**Adjustment of strain along [0001] under uniaxial stress to obtain a given density in ThAl2 (P6/mmm)**

At which strain along [0001] under uniaxial stress does the density of ThAl2 (P6/mmm) come to 6.838 g/cm³, within a tolerance of 0.006 g/cm³? This is established through calculations with MACE-MPA-0 using MACE. For this purpose, computations are limited to the values -1.2, 0, +1.2 and +2.4 %.

The search begins at 0 %, where the result is 6.801 g/cm³.

The result so far is too low. The relation that stretching a crystal usually lowers its density determines the side on which the search continues, and the calculation at −1.2 % yields 6.841 g/cm³.

The target is thereby reached within the tolerance, and the search closes after two runs.